We want to find, among 12 crystals of space group Imm2, one with a formation energy of -1.62 eV/atom, give or take 0.06 eV/atom. I calculate the formation energy with PBE in VASP 6.6.1 for one candidate after the other. The table below lists the mean nearest-neighbour distance for each candidate, taken from earlier calculations.

| candidate | mean nearest-neighbour distance (Å) |
|---|---|
| VW3Si5 | 2.6260 |
| NaInCuS3 | 2.4300 |
| In3SbP2 | 2.6253 |
| LiNO2 | 1.5205 |
| Mg3ZnO4 | 2.0236 |
| AlGaBP3 | 2.2142 |
| Al3AsP2 | 2.3978 |
| ZrHfNb2WN5 | 2.1933 |
| ScAlInN3 | 2.1406 |
| LiInCuS3 | 2.3909 |
| MgZn3CoO5 | 2.1387 |
| ScSn2BiO6 | 2.0915 |

For crystals of space group Imm2, earlier results suggest that the mean nearest-neighbour distance and the formation energy mostly rise together: a larger mean nearest-neighbour distance tends to mean a higher formation energy. I chose the candidates with this in mind. The first calculation, for LiInCuS3, gave -0.36 eV/atom. That is too high, so the next candidate has a smaller mean nearest-neighbour distance: Mg3ZnO4, with 2.0236 Å. It gave -2.37 eV/atom. Drawing a straight line through the last two results, the target should lie near a mean nearest-neighbour distance of 2.1607 Å. The closest remaining candidate is ScAlInN3 (2.1406 Å), which gave -0.80 eV/atom. A linear estimate from the last two results points to a mean nearest-neighbour distance of about 2.0795 Å. I took ScSn2BiO6, the nearest of those left with 2.0915 Å, and got -1.58 eV/atom. That matches the target of -1.62 eV/atom within the tolerance, so this is the crystal I was looking for. It took four runs to find it.